Aim: find the pressure at which BaMgC2O6 (R-3c) has a lattice parameter a of 4.99 Å, within 0.01 Å. Calculations with PBE in VASP 6.6.1. Runs can be set up at 0, 4, 8, 12 and 16 GPa. Intermediate settings are not possible.

Run 1, at 0 GPa, gives 5.06 Å. Current value: too high. Since pressure usually shortens the lattice parameters, the next setting is 8 GPa. Result: 4.99 Å. That meets the target 4.99 Å within tolerance. Search stopped after two runs.